I want the biaxial strain in the (010) plane at which ZrHfO4 (Pc) has an effective hole mass of 1.809 mₑ, to within 0.006 mₑ. To find it, I run PBE calculations in CP2K. All structures were first relaxed with PBEsol, and I used them as they were. For the calculations, I am limited to -1, 0, +1 and +2 %.

My first calculation is at 0 %, and the result is 1.842 mₑ. This is too high, and one run does not tell me which way to go, so I try +2 %. It gives 1.788 mₑ.

I draw a straight line through the last two results. It meets the target near +1.2 %, so I run at +1 %, the closest setting, and get 1.807 mₑ. The result lies within the tolerance, and I end the search.

The table below lists every run I made, in the order I made them.

| strain (%) | hole mass (mₑ) |
|---|---|
| 0 | 1.842 |
| 2 | 1.788 |
| 1 | 1.807 |